Here is our question. Which of 10 crystals of space group R3m has an elastic constant C11 of 184.18 GPa, within 3.00 GPa? We calculate the elastic constant C11 for one candidate at a time, using LDA in SIESTA 5.4.2.

The next table shows one known value per candidate. It is the mean nearest-neighbour distance, taken from earlier calculations.

| candidate | mean nearest-neighbour distance (Å) |
|---|---|
| Al2PN | 2.0166 |
| Al2SbAs | 2.5030 |
| GaInAs2 | 2.4871 |
| Ga2TeSe | 2.4839 |
| InBSbN | 1.8843 |
| Si6SnPb | 2.4349 |
| BiSbSe3 | 2.8695 |
| MoS2 | 2.3901 |
| Si6GeSn | 2.3937 |
| Cd2Sn2Se3S | 2.8181 |

Here is a useful pattern from earlier results. Among crystals of space group R3m, the elastic constant C11 is mostly lower when the mean nearest-neighbour distance is larger. This guides the search.

1. First we calculate Si6SnPb. The result is 135.86 GPa.
2. This result is too low. So we pick a crystal with a smaller mean nearest-neighbour distance. We choose Al2PN, whose mean nearest-neighbour distance is 2.0166 Å. It gives 176.33 GPa.
3. A linear estimate from the last two results places the target near a mean nearest-neighbour distance of 1.9355 Å. The closest remaining candidate is InBSbN, at 1.8843 Å, giving 185.52 GPa.

Here we have found the crystal we were looking for. No more candidates need checking.